## Choosing a crystal with a set bulk modulus from a group of crystals that contain bismuth

Among 14 crystals that contain bismuth, the aim was to find one with a bulk modulus of 33 GPa, within 2 GPa. Each candidate was calculated separately with PET-MAD-S 1.6 in UPET 0.3.1.

Before the search, the volume per atom of each candidate was collected from earlier calculations:

\begin{tabular}{lrr}
\hline
candidate & structure & volume per atom (Å³) \\
\hline
AlGa2BiAs2 & I-4m2 & 25.69 \\
Pd4Bi4TeSe3 & R3 & 23.65 \\
NaScBi2Sb2 & Amm2 & 28.04 \\
InAg6Bi & Pmm2 & 19.55 \\
Cs4LiAgBi2 & C2/m & 44.40 \\
LiBeBi & P6\_3/mmc & 20.92 \\
CdSnBiSb & I2\_12\_12\_1 & 36.46 \\
Zr5Bi4 & P6\_3/mcm & 23.92 \\
HgPbBi2 & P3m1 & 39.95 \\
K2ZnCdBi2 & P-6m2 & 34.70 \\
In5BiSb3P & R3m & 33.63 \\
Ba2Ag2BiAs & P-6m2 & 30.57 \\
ScAg3Bi2Se6 & P-3m1 & 23.89 \\
Al2Ga2BiSb3 & Pmm2 & 29.95 \\
\hline
\end{tabular}

For crystals that contain bismuth, earlier results had shown that a larger volume per atom mostly went with a lower bulk modulus. The next candidate was chosen with this in mind. First, Cs4LiAgBi2 was calculated, giving a bulk modulus of 12 GPa. The value was too low. The next candidate therefore had a smaller volume per atom: CdSnBiSb, with 36.46 Å³, which gave 39 GPa. A linear estimate based on the last two results gave a volume per atom of about 38.22 Å³. The closest remaining candidate, HgPbBi2 at 39.95 Å³, gave 34 GPa. This identified the crystal that had been sought, so no more candidates were checked.